I want the share of As replaced by Ge at which the lattice parameter b of AlGa2SbAs2 (Cm) reaches 4.1115 Å, within 0.0005 Å. I calculate it with PET-MAD-S 1.6 in UPET. Only 0, 8.33, 12.5 and 25 % can be computed, so I stay with those.

At 12.5 % the result is 4.1097 Å. Too low. One run does not show which way to go, so I try 25 %. It gives 4.1056 Å. From a straight line through the last two runs: about 7.0 %. Next run at 8.33 %, the closest I can use. Result: 4.1114 Å. That meets the target of 4.1115 Å, and I end the search.